We look for the strain along [001] under uniaxial stress at which the uniaxial stress of AlIn2SbAs2 (Imm2) equals 1.000 GPa, allowing a tolerance of 0.100 GPa. The answer comes from calculations with LDA in VASP 6.6.1. Calculations are available only at the following settings: -2, -1, +1 and +2 %.

The first run, at −2 %, gives −0.964 GPa. Because more stretching needs more tensile stress, a result that is too low tells us which side to search on. The next run uses +1 % and gives 0.496 GPa. The last two results, joined by a straight line, reach the target at about +2.0 %. Taking the nearest available setting, +2 %, gives 1.027 GPa. This is close enough to 1.000 GPa to stop, after three runs in total.